## Tuning of CoCuAgSn (F-43m) toward a target lattice parameter a by means of the pressure

Runs at different values of the pressure were performed with PBEsol in GPAW in order to bring the lattice parameter a of CoCuAgSn (F-43m) to 6.1554 Å, within 0.0070 Å. The settings accessible to the calculations are restricted to 0, 2.5, 7.5 and 10 GPa.

At 2.5 GPa, a value of 6.1357 Å is obtained.

It is known that pressure usually shortens the lattice parameters. With the value so far too low, 0 GPa was therefore calculated next, giving 6.1710 Å.

The results for 0 GPa and 2.5 GPa, two adjacent settings, lie on either side of 6.1554 Å, and both lie outside the tolerance. 0 GPa gives the closest value, 6.1710 Å. A linear estimate between the two results places the target at about 1.1 GPa.